At which pressure does CdF2 (fluorite) reach a Young's modulus of 95 GPa, within 1 GPa? We answer that by running PBEsol calculations in VASP 6.6.1. The runs are limited to 0, 2.5, 5 and 10 GPa, with nothing in between.

We start at 0 GPa and get 87 GPa. Here the first run already used the outermost setting and landed too low. With only one side left to try, we take 2.5 GPa, and the result is 93 GPa.

We're getting closer, but we need to go further. At 5 GPa we get 98 GPa. So the search ends without a match. The settings 2.5 GPa and 5 GPa sit next to each other and bracket 95 GPa, yet both miss the tolerance. The best we have is 2.5 GPa with 93 GPa, and interpolating linearly puts the target at roughly 3.5 GPa.

Here are all the runs from above, in the order we did them.

```
pressure (GPa)  Young's modulus (GPa)
0                                  87
2.5                                93
5                                  98
```